At which biaxial strain in the (0001) plane does the density of TiMn2 (P6_3/mmc) come to 7.210 g/cm³, within 0.010 g/cm³? This is answered with PBEsol in VASP 6.6.1. The calculations cover only the settings -2, -1, 0, +1 and +2 %.

A first run is made at 0 %. The result is 7.179 g/cm³. The result so far is too low. Since stretching a crystal usually lowers its density, the next setting is −1 %. It gives 7.253 g/cm³. The best available setting is 0 %, with 7.179 g/cm³. It is not within the tolerance of the target, 7.210 g/cm³. The target falls between the results of the neighbouring settings −1 % and 0 %. Interpolating linearly between them gives about −0.4 %.